The aim was to find the thickness of a film with (10-10) faces at which the mean nearest-neighbour distance of Pd2Si (P-62m) reached 2.432 Å, within 0.002 Å. Calculations with PET-OMAD-S in UPET were used. Runs were possible only at 5.6, 11.2, 16.8 and 22.4 Å.

At 11.2 Å, the first run gave 2.420 Å. The value was below the target. With a single run the direction was unknown, so a second run followed at 22.4 Å, giving 2.436 Å.

Since the results at 11.2 Å and 22.4 Å bracketed the target, 16.8 Å was tried next and gave 2.431 Å. The result fell inside the tolerance, so no further runs were made. The search took three runs.